Target: a mean nearest-neighbour distance of 2.1772 Å ± 0.0004 Å for Ta3CrMo2N6 (P3m1). Parameter varied: biaxial strain in the (0001) plane. Method: MACE-MPA-0, MACE. The protocol allows calculations at -0.5, 0, +0.5 and +1 % and at no intermediate or further settings.

At 0 % the first result is 2.1716 Å.

At this stage the result is too low, and stretching a crystal usually moves its atoms apart. Setting +0.5 % is therefore run next. It gives 2.1744 Å.

The last two runs, joined by a straight line, place the target at about +1.00 %. At +1 %, the nearest setting available, the result is 2.1773 Å.

This meets the target of 2.1772 Å within the tolerance, and the search stops here.